Here we search for the pressure that gives SnO2 (rutile) a band gap of 3.39 eV, within 0.02 eV. Each run is a calculation with GLLB-SC in GPAW. The crystal structures themselves come from an earlier relaxation with PBEsol, a separate method. The available settings are 0, 1.5, 3 and 6 GPa, and runs can only be done at these values.

At 0 GPa, the first calculation gives 2.99 eV. Here is what we know so far: the first run used the end of the range, and its value is too low. The remaining settings all lie on one side of it. Trying 1.5 GPa next, we get 3.09 eV. A straight line through the last two runs reaches the target at about 6.0 GPa. The nearest setting available is 6 GPa, and it gives 3.38 eV. We have hit the target of 3.39 eV closely enough, so no more runs are needed. In total the search took three runs.